### Screening crystals that contain silver by density

The task is to find which of 8 crystals that contain silver has a density of 10.3 g/cm³, give or take 0.2 g/cm³. Each candidate is calculated in turn with LDA, using SIESTA.

The mean atomic mass needs no new calculation, since it is known for every candidate. Here it is.

```
candidate   structure  mean atomic mass (u)
Al4AgRhRu2       R-3m                    65
CdAg          WC type                   110
K2InAgCl6       Fm-3m                    51
Ag5PdSn2         Pmm2                   110
Ni3Ag3Sn2          Pm                    92
AgInTe2         I-42d                   119
TiAg4Se2S2       Fmm2                    78
In2Ag2Si           Cm                    95
```

For crystals that contain silver, earlier results suggest a useful rule: where the mean atomic mass is higher, the density is mostly higher too. This helps decide which candidate to try.

We start with Ag5PdSn2. Its density is 10.7 g/cm³. Too high, so we move to a lower mean atomic mass. The choice is Ni3Ag3Sn2, whose mean atomic mass is 92 u, and its result is 10.2 g/cm³. That result lies within the tolerance, which makes this crystal the one being sought. The search ends after two runs.